Tuning the change in volume per atom of Hf2TiO6 (P-3m1) through the pressure

The change in volume per atom of Hf2TiO6 (P-3m1) depends on the pressure. We look for the pressure that gives −3.5 %, within 0.2 %. For this we run r2SCAN calculations in the unnamed plane-wave code. The runs are limited to 5, 10, 15 and 20 GPa.

The first setting tried is 15 GPa. It yields −4.9 %. This value is too low. One run does not show which way to go. So we make a second run at 20 GPa. It gives −6.3 %. The last two runs give a linear estimate of about 10.0 GPa. The nearest available setting is 10 GPa. There we get −3.4 %. This value is close enough to the target. No further runs are needed.